Mean nearest-neighbour distance of CaZn3O4 (Amm2) as a function of biaxial strain in the (010) plane

The goal is the biaxial strain in the (010) plane at which CaZn3O4 (Amm2) has a mean nearest-neighbour distance of 1.9476 Å, to within 0.0010 Å. Runs use LDA in SIESTA 5.4.2. Runs are restricted to -2, -1, 0 and +1 %, and no other settings can be requested.

Starting at 0 %, the result is 1.9548 Å. So far the result is too high. It is known that stretching a crystal usually moves its atoms apart, so −2 % is the next setting to try. It gives 1.9409 Å. A straight line through the last two runs reaches the target at about −1.0 %. The nearest available setting is −1 %, which gives 1.9478 Å. With this result inside the tolerance, the search is complete.